# Screening films that contain phosphorus for a chosen electron affinity

The task is to find which of 15 films that contain phosphorus has an electron affinity of 3.6 eV, within 0.1 eV. The electron affinity is calculated one candidate at a time with PBE in GPAW 26.7.0.

Previous calculations provide the band gap of all candidates, as follows:

\begin{tabular}{lrrr}
\hline
candidate & crystal structure & film & band gap (eV) \\
\hline
Li3LaSbP(11-20) & P3m1 & 8.9 Å & 0.85 \\
In2AsP(11-20) & R3m & 4.3 Å & 1.68 \\
AlB2P3(110) & Cmc2\_1 & 15.5 Å & 1.00 \\
In2PN(11-20) & P3m1 & 5.8 Å & 0.56 \\
Al2GaAsP2(010) & Imm2 & 17.6 Å & 1.02 \\
Al2PN(11-20) & R3m & 3.4 Å & 2.63 \\
In3SbAsP(11-20) & P3m1 & 4.4 Å & 1.45 \\
B6P(10-11) & R-3m & 9.5 Å & 0.00 \\
In3SbP2(11-20) & P3m1 & 8.7 Å & 0.93 \\
Al2In2BP5(010) & Cm & 5.8 Å & 0.43 \\
GaInAsP(11-20) & P3m1 & 6.2 Å & 1.10 \\
Al2InP2N(11-20) & P3m1 & 5.6 Å & 0.66 \\
Al2AsP(100) & P-4m2 & 9.9 Å & 0.85 \\
AlInAsP(11-20) & R3m & 6.2 Å & 0.53 \\
B2SbP(11-20) & P3m1 & 6.9 Å & 0.52 \\
\hline
\end{tabular}

A helpful pattern from earlier work on films that contain phosphorus is that those with a larger band gap mostly have a smaller electron affinity. We can use that to decide which candidate to try. For the first run I took Al2PN(11-20), and the result is 3.2 eV. This is less than the target, which points toward a smaller band gap. In2AsP(11-20), with 1.68 eV, gives 3.6 eV. That is close enough to 3.6 eV, so the search stops with this crystal.